Search among films with (0001) faces for a given ionisation energy

Task: find, among 14 films with (0001) faces, a crystal whose ionisation energy is 8.4 eV (tolerance 0.2 eV). Method: PBEsol, program: GPAW, one candidate per run. The following table lists the mean nearest-neighbour distance of each candidate, known from earlier calculations.

\begin{tabular}{lrrr}
\hline
candidate & crystal structure & film & mean nearest-neighbour distance (Å) \\
\hline
Sn3N4(0001) & P6\_3/m & 8.6 Å & 2.0073 \\
Si3F(0001) & – & 10 Å, H-capped, F at the surface & 1.9844 \\
SiO2(0001) & P3\_121 & 12.7 Å & 1.6107 \\
Al2S3(0001) & R-3c & 10.9 Å & 2.3484 \\
Ge4F(0001) & – & 13 Å, H-capped, F at the surface & 2.1747 \\
Lu2O3(0001) & P-3m1 & 5.7 Å & 2.2257 \\
Y2O3(0001) & R-3c & 7.5 Å & 2.1407 \\
CdSnO3(0001) & R-3 & 15.0 Å & 2.0825 \\
Si4F(0001) & – & 13 Å, H-capped, F at the surface & 2.0579 \\
Lu2S3(0001) & R-3c & 6.0 Å & 2.4963 \\
Ga2Se3(0001) & R-3c & 8.8 Å & 2.5555 \\
Si3Cl(0001) & – & 10 Å, H-capped, Cl at the surface & 2.2069 \\
Na3Bi(0001) & P6\_3/mmc & 19.3 Å & 3.1523 \\
GeO2(0001) & P3\_221 & 11.4 Å & 1.7601 \\
\hline
\end{tabular}

Earlier results for films with (0001) faces show that those with a larger mean nearest-neighbour distance mostly have a lower ionisation energy. This guides the choice of the next candidate.

The first candidate is Si3F(0001). Its ionisation energy comes out at 6.4 eV.

Too low, so a smaller mean nearest-neighbour distance is chosen: SiO2(0001), at 1.6107 Å. Result: 8.4 eV.

The tolerance is met, and the search ends with this crystal.